To find which of 11 crystals that contain lithium reaches a density of 4.8 g/cm³ (within 0.2 g/cm³), I calculated candidates one after the other using SevenNet-l3i5 in SevenNet 0.13.0. The mean atomic mass was already known for every candidate, as listed below.

```
candidate   structure  mean atomic mass (u)
KLiTa2O6          R32                    50
LiSiBS4           I-4                    25
Sr3LiNbO6        R-3c                    42
LiCuPbN2        P-4m2                    61
LiTa2AgO6          R3                    57
LiBiO3            R-3                    53
LiAu3O2          R-3m                   105
LiAlO2         Pna2_1                    16
Li4TiS3O       Cmc2_1                    21
LiTaO3           Amm2                    47
Li2Al3CuO6       C2/m                    21
```

Among crystals that contain lithium, a higher mean atomic mass has mostly gone with a higher density in earlier results. That steered which candidate I picked next.

Starting with Li2Al3CuO6, I got a density of 3.8 g/cm³. To bring the value up, I chose LiSiBS4, with a higher mean atomic mass of 25 u, and it gave 2.2 g/cm³. For LiSiBS4 the result went the opposite way from what the mean atomic mass suggested, so the mean atomic mass is not the only factor. Since the result was too low, I moved to a crystal with a higher mean atomic mass, KLiTa2O6 (50 u), and got 6.7 g/cm³. Drawing a straight line through the last two points suggests a mean atomic mass of roughly 39 u. The closest remaining candidate is Sr3LiNbO6, at 42 u, which gave 4.7 g/cm³. That matches the target of 4.8 g/cm³, so the search among the crystals ended here after four runs.